At which pressure does the volume per atom of W2MoS9 (Cmmm) reach 26.894 Å³, within 0.080 Å³? This is answered by calculations with PBE in VASP. The possible settings for a run are limited to 0, 1.5, 3 and 4.5 GPa, so the answer has to be found among these values.

Run 1 is made at 0 GPa. It gives 28.033 Å³.

The value so far is too high. Since pressure lowers the volume per atom, the next run moves to 3 GPa, which gives 26.916 Å³. With this the target of 26.894 Å³ is met within the tolerance, and the search is complete.